The goal is the strain along [11-20] under uniaxial stress at which Y3Sc2AlN6 (P3m1) has a minimum direct gap of 1.004 eV, to within 0.002 eV. Runs use PBE in Quantum ESPRESSO. Runs are only possible at the settings -2.4, -1.2, 0, +1.2 and +2.4 %.

The search begins at 0 %, with a result of 0.998 eV.

The value is too low. With a single point the direction is unclear, so we try -2.4 %, which gives 0.857 eV.

Wrong direction. A run at +1.2 %, on the opposite side, yields 1.003 eV.

With 1.003 eV at +1.2 %, the target of 1.004 eV is reached after three runs.